The target is a mean nearest-neighbour distance of 2.7645 Å with a tolerance of 0.0100 Å, among 11 crystals that contain platinum. Calculations use rSCAN in VASP, one candidate at a time. The table lists the known mean atomic mass of every candidate.

```
candidate       structure  mean atomic mass (u)
Al3Pt2              P-3m1                 94.22
Pt7Si4              P-6m2                134.35
Ni3PtSi4           Cmc2_1                 60.44
HfPtGe       half-Heusler                148.73
TiPtGe       half-Heusler                105.19
Ti4PdPt3Si4         P-43m                 82.96
CrFePdPt             Pmm2                102.34
TiPt6Si2              P-6                141.61
SrPt5              P6/mmm                177.17
YPt3           Cu3Au type                168.54
CrFeNiPt             Pmm2                 90.40
```

Among crystals that contain platinum, a higher mean atomic mass has mostly gone with a larger mean nearest-neighbour distance in earlier results, and the search uses this.

1. The first candidate is TiPtGe, with a mean nearest-neighbour distance of 2.5758 Å.
2. The value is too low. Moving to a higher mean atomic mass, we take HfPtGe, whose mean atomic mass is 148.73 u, and obtain 2.6537 Å.
3. The result lies below the target. A crystal with a higher mean atomic mass comes next, SrPt5 (177.17 u), and gives 2.7702 Å.

With this result, the crystal fits the target of 2.7645 Å, and no further candidates are needed. The search took three runs.